Sought here is the pressure that gives Sr2TiNbO6 (P4/mmm) a mean nearest-neighbour distance of 2.1350 Å within 0.0030 Å. The values come from SevenNet-0 in SevenNet 0.13.0. Sampling is restricted to 0, 4, 8 and 16 GPa, with nothing in between.

A first calculation at 0 GPa returns 2.1519 Å.

It is known that pressure usually brings the atoms closer together. With the current value too high, that points to 4 GPa, and the run there gives 2.1350 Å.

The target of 2.1350 Å is met within the tolerance, and the search is complete after two runs.